The 10 crystals that contain aluminium considered here are calculated one at a time with LDA in CP2K 2026.2, until one gives an effective hole mass of 1.058 mₑ within 0.030 mₑ. The following table gives, for each candidate, the band gap as found in earlier calculations.

```
candidate	structure	band gap (eV)
TiAl2O5	Cmcm	2.976
ScAlO3	R3m	2.623
Zn2AlAgS4	I-42m	1.790
AlGa3AsP3	Cm	1.383
Mg2ZnAl2Si3N8	Pm	2.366
Al2CuAgTe4	I-42m	0.592
YAlCO	P6_3mc	1.323
Al5As2P3	I-4m2	1.389
Al3As2P	Imm2	1.415
Al2GaInSb4	Cm	0.469
```

For crystals that contain aluminium, earlier calculations indicate that the effective hole mass is mostly larger where the band gap is larger. The selection of candidates follows this trend. Starting with YAlCO, one obtains 0.660 mₑ. With the result below the target, Mg2ZnAl2Si3N8 follows, having a band gap of 2.366 eV, which is larger. Its result is 0.991 mₑ. A linear estimate from the last two results places the target near a band gap of 2.577 eV. The closest remaining candidate is ScAlO3, at 2.623 eV, which yields 1.046 mₑ. With the target of 1.058 mₑ met within the tolerance, the search ends here, after three runs, with this crystal.